The pressure giving AlGa2BN4 (Cm) a volume per atom of 13.3 Å³ (within 0.1 Å³) is sought. Each run uses rVV10 in the unnamed plane-wave code. Runs are available only at 0, 1.5, 3, 4.5 and 6 GPa.

Initial setting 6 GPa, result 11.2 Å³. Because pressure lowers the volume per atom, a value that is too low calls for a step toward 4.5 GPa. Run at 4.5 GPa: 11.6 Å³. Right direction, not far enough. Next at 3 GPa: 12.0 Å³.

Still short of the target. Further on at 1.5 GPa gives 12.6 Å³. A line through the last two results gives about −0.3 GPa. Nearest setting is 0 GPa, result 13.3 Å³. This is within the tolerance around the target of 13.3 Å³, so the search ends here after five runs.